**Finding the pressure that gives Sr2TiNbO6 (P4/mmm) a target lattice parameter a**

The lattice parameter a of Sr2TiNbO6 (P4/mmm) depends on the pressure, and PBEsol runs in VASP 6.6.1 are used to find where it reaches 3.923 Å, within 0.002 Å. Runs are available only at the following settings: 0, 2, 4 and 6 GPa.

At 0 GPa, the first run yields 3.963 Å. 2 GPa is chosen next because the value is too high and pressure usually shortens the lattice parameters. The calculation returns 3.950 Å. Drawing a straight line through the last two results puts the target near 6.2 GPa. The next run uses 6 GPa and gives 3.924 Å. The target of 3.923 Å is met within the tolerance after three runs.